### Which strain along [010] under uniaxial stress gives GaInAsN (Pm) the volume per atom I want

I wanted the strain along [010] under uniaxial stress at which GaInAsN (Pm) has a volume per atom of 18.590 Å³, to within 0.009 Å³. To find it, I ran PBEsol in VASP. I have -1, -0.5, 0, +0.5 and +1 % to choose from when setting up runs, and nothing in between.

At 0 % the result is 18.550 Å³.

The result so far is too low. Since stretching a crystal usually gives it more volume, I moved to +0.5 %, which gives 18.595 Å³. The target of 18.590 Å³ is met within the tolerance, and the search stops.